## A wanted mean nearest-neighbour distance for AlN (rock salt) by adjusting the biaxial strain in the (001) plane

Sought: the biaxial strain in the (001) plane that brings the mean nearest-neighbour distance of AlN (rock salt) to 1.996 Å, within 0.004 Å. Each run uses AM05 in VASP 6.6.1. Only the settings -3.6, -2.4, -1.2 and 0 % are available for calculation, and no values in between can be run.

The search begins at 0 %, with a result of 2.021 Å. It is known that stretching a crystal usually moves its atoms apart. Because the current value is too high, the next run used -2.4 % and obtained 1.973 Å. A linear estimate puts the target at roughly -1.3 %, so the next run is at -1.2 %, the closest setting. It gives 1.997 Å. Since the result is within the tolerance, the search ends.